We have been determining, by calculation with PBEsol in VASP 6.6.1, which pressure gives Al4Ni2W3 (C222) a lattice parameter c of 6.6374 Å to within 0.0040 Å. The calculations could only be carried out at 0, 2.5, 5 and 7.5 GPa, so the answer has to be read from these settings.

Our starting point was 0 GPa, where the calculation gave 6.6645 Å. Since pressure usually shortens the lattice parameters, and the value found so far was too high, the search shifted to 5 GPa, where the result was 6.6165 Å.

A linear estimate from the latest two points places the target at roughly 2.8 GPa, and the run at the nearest setting, 2.5 GPa, returned 6.6399 Å. Since this is within the tolerance, the search was complete.